Finding the biaxial strain in the (001) plane at which K2Se (antifluorite) reaches a target volume per atom

The aim of this part is to find the biaxial strain in the (001) plane at which the volume per atom of K2Se (antifluorite) reaches 39.60 Å³, to within 0.09 Å³, using r2SCAN calculations in VASP 6.6.1. Only the settings 0, +1.2, +2.4 and +3.6 % were available for the runs.

I started with a run at +2.4 %, which gives 38.98 Å³.

It is known that stretching a crystal usually gives it more volume. As the current value was too low, this pointed towards +3.6 %, and that run returned 39.59 Å³.

Since this result lies within the tolerance, the search was complete after two runs.